Crystals that contain antimony: selecting by band gap

Question: which of 12 crystals that contain antimony has a band gap of 3.506 eV, within 0.100 eV? The band gap is calculated with HSE06 in VASP 6.6.1, one candidate at a time. The crystal structures were relaxed beforehand with a different method, r2SCAN. For each candidate the mean atomic mass is available in advance:

| candidate | mean atomic mass (u) |
|---|---|
| Al7Sb2As4P (R3m) | 54.50 |
| AlGaIn2Sb3As (Amm2) | 95.82 |
| GaIn4Sb5 (Imm2) | 113.78 |
| AlGa2Sb3 (Imm2) | 88.62 |
| In4SbAs3 (P-43m) | 100.73 |
| GaSb (P4_2/mnm) | 95.74 |
| CdSnSb2 (P-4m2) | 118.66 |
| GaBSb2 (P-4m2) | 81.01 |
| InCdSbS (R3m) | 95.26 |
| Rb2NbSbO6 (Fm-3m) | 48.16 |
| YSb (zinc blende) | 105.33 |
| Li2SbAsO6 (R3) | 30.66 |

Among crystals that contain antimony, earlier results link the two properties. When the mean atomic mass is higher, the band gap is mostly smaller. The choice follows this.

In4SbAs3 is calculated first. It gives 0.197 eV. The last result is too low. So a crystal with a lower mean atomic mass is next: Rb2NbSbO6, with 48.16 u. It gives 3.493 eV. This is the crystal that was sought.